Selecting a crystal by maximum zone-centre phonon frequency without LO shift from crystals of space group P3m1

Among 15 crystals of space group P3m1, we look for one whose maximum zone-centre phonon frequency without LO shift equals 772.9 cm⁻¹, within 30.0 cm⁻¹, calculating one candidate after another with r2SCAN in the unnamed plane-wave code. The table below lists the known mean atomic mass for every candidate.

```json
[
  {"candidate": "InAuPtSn", "mean atomic mass (u)": 156.4},
  {"candidate": "Cd5HgTe4Se2", "mean atomic mass (u)": 119.2},
  {"candidate": "AgPt2Ru", "mean atomic mass (u)": 149.8},
  {"candidate": "CuPd2Sb", "mean atomic mass (u)": 99.5},
  {"candidate": "SiC2", "mean atomic mass (u)": 17.4},
  {"candidate": "Al2CuPt", "mean atomic mass (u)": 78.1},
  {"candidate": "LiCuBrCl", "mean atomic mass (u)": 46.5},
  {"candidate": "CdS", "mean atomic mass (u)": 72.2},
  {"candidate": "NbSi3C4", "mean atomic mass (u)": 28.2},
  {"candidate": "LiCuIBr", "mean atomic mass (u)": 69.3},
  {"candidate": "AlGa3In2Sb6", "mean atomic mass (u)": 99.7},
  {"candidate": "TiTaMo", "mean atomic mass (u)": 108.3},
  {"candidate": "Zn3Cd3Se2S4", "mean atomic mass (u)": 68.3},
  {"candidate": "Zn4Te2SeS", "mean atomic mass (u)": 78.5},
  {"candidate": "Si4GeSn", "mean atomic mass (u)": 50.6}
]
```

Among crystals of space group P3m1, a higher mean atomic mass mostly goes with a lower maximum zone-centre phonon frequency without LO shift, according to earlier results. The search uses this to choose among the candidates.

For the first candidate, CdS, the calculation yields a maximum zone-centre phonon frequency without LO shift of 296.4 cm⁻¹. Since the value is too low, the next choice is SiC2, with a lower mean atomic mass of 17.4 u. The calculation returns 1130.9 cm⁻¹. Joining the last two results by a straight line gives a mean atomic mass of roughly 40.9 u. We take LiCuBrCl (46.5 u), the nearest candidate left, and obtain 367.6 cm⁻¹. A linear estimate from the last two results points to a mean atomic mass near 31.0 u. The closest remaining candidate is NbSi3C4, at 28.2 u, and it yields 854.3 cm⁻¹. After four runs, the search stops without a crystal that meets the target of 772.9 cm⁻¹. The trend in the results and the guiding rule point to mean atomic mass between 28.2 u and 46.5 u. No remaining candidate lies in that interval. NbSi3C4 comes closest, with 854.3 cm⁻¹.